We have 8 crystals of space group Cmmm and want the one with a maximum zone-centre phonon frequency without LO shift of 753.68 cm⁻¹, allowing 4.00 cm⁻¹. The maximum zone-centre phonon frequency without LO shift is calculated with PET-OMat-S+D3(BJ) in UPET 0.3.1 for one candidate at a time.

The table below lists the volume per atom for each candidate, taken from earlier calculations.

```
candidate  volume per atom (Å³)
TaSbCl8                    27.3
SiGeO4                      8.7
ZrSiO4                     10.4
HfSnO4                     12.5
TiSiO4                      9.2
GeSnO4                     11.0
HfSiO4                     10.2
SnSiO4                     10.1
```

Earlier results tell us something useful here: among crystals of space group Cmmm, the maximum zone-centre phonon frequency without LO shift is mostly lower when the volume per atom is larger. The choice of candidates follows this trend.

For SnSiO4, our first candidate, the calculation gives 815.96 cm⁻¹. Too high. Next is HfSnO4, whose volume per atom is larger, at 12.5 Å³. Its result is 754.39 cm⁻¹. This lies within the tolerance of the target, so we have found our crystal.